**Adjustment of biaxial strain in the (001) plane to reach a chosen density for InP (zinc blende)**

This section determines the biaxial strain in the (001) plane at which the density of InP (zinc blende) reaches 4.75 g/cm³, within 0.01 g/cm³. The answer is obtained from PBEsol calculations in GPAW 26.7.0. The available runs are restricted to the settings -1, 0, +1 and +2 %.

A first calculation at 0 % gives 4.79 g/cm³. As the current value is too high and stretching a crystal usually lowers its density, the search moves to +2 %. The result there is 4.71 g/cm³. A linear estimate from the last two runs places the target near +1.0 %. The closest setting available, +1 %, yields 4.75 g/cm³. The result agrees with the target of 4.75 g/cm³ within the tolerance, so no further run is needed.